Target: a mean nearest-neighbour distance of 2.5434 Å ± 0.0020 Å for TiSe2 (CdI2 type). Setting varied: pressure. Method: rev-vdW-DF2, run in VASP 6.6.1. Only the settings 0, 1.5, 3 and 6 GPa are available for runs.

At 6 GPa the first run gives 2.5176 Å. 1.5 GPa is chosen next, because the value is too low and pressure usually brings the atoms closer together. It gives 2.5442 Å. That is within the tolerance. The search stops here, after two runs.